# Which of the crystals of space group Imm2 that contain palladium has the wanted mean nearest-neighbour distance

The task: among 8 crystals of space group Imm2 that contain palladium, find a crystal with a mean nearest-neighbour distance of 2.8052 Å, within 0.0080 Å. LAMMPS with EAM calculates one candidate after another.

We start from the mean atomic mass of each candidate, which the table gives:

```
candidate,mean atomic mass (u)
Co3Pd,71
FeNiPd,74
CoPdPt,120
Ni2PdPt2,123
AuPd,152
FeCoPd,74
Ni3Pd,71
PdPt,151
```

Earlier results for crystals of space group Imm2 that contain palladium show that those with a higher mean atomic mass mostly have a larger mean nearest-neighbour distance, and this guides the choice of the next candidate.

1. A first calculation for Co3Pd yields 2.5360 Å.
2. A higher mean atomic mass should raise the value, so we try AuPd (152 u) and find 2.8029 Å.

With this result, the search has found the crystal it needs.